At what strain along [110] under uniaxial stress does the uniaxial stress of HfCo2Si (P4/mmm) reach −0.9 GPa, to within 0.2 GPa? This question is addressed here by calculations with PBEsol in VASP 6.6.1. The set of settings at which calculations were possible is limited to -1, -0.5, +0.5 and +1 %.

The first calculation, at +1 %, gives 1.9 GPa.

The value obtained so far is too high. Since more stretching needs more tensile stress, the next run uses −0.5 %, which gives −1.0 GPa. The result is therefore within the tolerance, and the search concludes.